**Selecting from indium-doped crystals by substitution energy**

This section searches 13 indium-doped crystals for one with a substitution energy of 0.421 eV, within 0.060 eV, calculating one candidate at a time with PET-OMat-S in UPET.

Known values of change in volume per atom, from earlier calculations, are collected in the table below for all candidates.

| candidate | crystal structure | defect | change in volume (%) |
|---|---|---|---|
| Al5NiCu | R3m | In-doped, cell of 28 atoms | 2.9 |
| MgZnO2 | P3m1 | In-doped, cell of 36 atoms | 2.5 |
| ZnHg2Te3 | C2 | In-doped, cell of 24 atoms | -1.7 |
| HgSiN2 | R3m | In-doped, cell of 28 atoms | 3.4 |
| Al2CdSO3 | R-3m | In-doped, cell of 28 atoms | 0.5 |
| Ge3Sn2 | Cm | In-doped, cell of 30 atoms | 1.3 |
| ScAlGa2O6 | R3 | In-doped, cell of 40 atoms | 2.2 |
| Zn3CdTe2Se2 | Pm | In-doped, cell of 32 atoms | 2.0 |
| Si6Ge5C | Pmm2 | In-doped, cell of 24 atoms | 3.1 |
| Si2GeSn | Pmm2 | In-doped, cell of 24 atoms | 2.1 |
| Au4PbBi | I-4m2 | In-doped, −0.8% biaxial strain in the (001) plane, cell of 24 atoms | -0.9 |
| Ge | R-3 | In-doped, cell of 32 atoms | 1.4 |
| LiAg | R-3m | In-doped, cell of 32 atoms | 1.6 |

For indium-doped crystals, earlier results point to a trend: a larger change in volume per atom mostly comes with a higher substitution energy. The choice of candidates follows it.

The search begins with In-doped Al5NiCu, which gives 0.911 eV. Since the result is too high, the next candidate has a smaller change in volume per atom. In-doped ScAlGa2O6, with 2.2 %, gives 1.092 eV. With In-doped ScAlGa2O6, the result moved away from the target, so factors other than the change in volume per atom play a part. The search goes on. Since the result is too high, the next candidate has a smaller change in volume per atom. In-doped Ge3Sn2, with 1.3 %, gives 0.396 eV. With this crystal found, the search is complete after three runs.